**Screening crystals that contain tantalum for a prescribed minimum direct gap**

Among 11 crystals that contain tantalum, one is to be found whose minimum direct gap equals 1.934 eV within a tolerance of 0.100 eV. The candidates are calculated one after another, with RPBE in Quantum ESPRESSO 7.5. Before the values were computed, the structures were relaxed with PBE. Below, each candidate is listed together with its known mean atomic mass.

| candidate | mean atomic mass (u) |
|---|---|
| TaAsO4 (Cmmm) | 53.3 |
| TaPb2BiO6 (Fm-3m) | 90.0 |
| Li2TaNbO6 (R3) | 38.4 |
| TiTaAlO6 (P4_2nm) | 39.1 |
| Li5TaO5 (C2/m) | 26.9 |
| ScTaO4 (I-4m2) | 48.3 |
| TaPb2BiO6 (R-3) | 90.0 |
| TaBiO4 (Cmmm) | 75.7 |
| ScTaO4 (P2_1/c) | 48.3 |
| NaLiTa2O6 (R3) | 48.8 |
| Ba4TaGaO8 (C2/m) | 66.3 |

Among crystals that contain tantalum, a higher mean atomic mass has mostly been found to go with a smaller minimum direct gap. The choice of candidates is guided accordingly.

The first candidate is TaPb2BiO6 (Fm-3m), and its minimum direct gap is found to be 1.159 eV. A value below the target calls for a crystal with a lower mean atomic mass. The choice falls on TaBiO4 (75.7 u), which yields 1.993 eV. The search is concluded here, as this crystal gives the required value.